Searching films that contain magnesium for a target surface energy

Target: a surface energy of 0.25 J/m², within 0.04 J/m². Candidates: 9 films that contain magnesium. Method: SevenNet-0 in SevenNet 0.13.0, one candidate per run.

For each candidate, the mean nearest-neighbour distance from earlier calculations is as follows:

| candidate | crystal structure | film | mean nearest-neighbour distance (Å) |
|---|---|---|---|
| Sr2MgSb2(100) | Cmc2_1 | 7.1 Å | 3.0083 |
| MgZn2Te3(11-20) | P3m1 | 6.5 Å | 2.6561 |
| MgGeO3(100) | Pnma | 7.7 Å | 1.8826 |
| MgB2(11-20) | P6/mmm | 10.6 Å | 1.9572 |
| LiMgSn(110) | half-Heusler | 4.5 Å | 2.8380 |
| MgCdTeS(11-20) | R3m | 4.3 Å | 2.5044 |
| La2MgTiO6(010) | P2_1/c | 8.5 Å | 2.0349 |
| MgPbSeS(11-20) | P-6m2 | 7.9 Å | 2.6566 |
| MgSiO3(0001) | R-3 | 4.6 Å | 1.8240 |

For films that contain magnesium, earlier results show mean nearest-neighbour distance and surface energy mostly moving in opposite directions. A larger mean nearest-neighbour distance therefore points to a lower surface energy.

1. For La2MgTiO6(010), the first candidate, the surface energy comes out as 0.97 J/m².
2. Above the target. Next is MgCdTeS(11-20), whose mean nearest-neighbour distance is larger at 2.5044 Å, giving 0.21 J/m².

The search ends here. This crystal meets the target of 0.25 J/m².